**The strain along [1-100] under uniaxial stress at which NbN (WC type) reaches a target density**

The question here is which strain along [1-100] under uniaxial stress sets the density of NbN (WC type) to 8.298 g/cm³, within 0.007 g/cm³, and we answer it with PBEsol calculations in VASP 6.6.1. Calculations are possible at 0, +1, +2 and +3 % and at no intermediate or further settings.

At 0 %, the first run yields 8.342 g/cm³.

The current result is too high. It is known that stretching a crystal usually lowers its density. The search accordingly steps to +1 %, where the value becomes 8.296 g/cm³.

The result meets the target within the tolerance, and the search stops after two runs.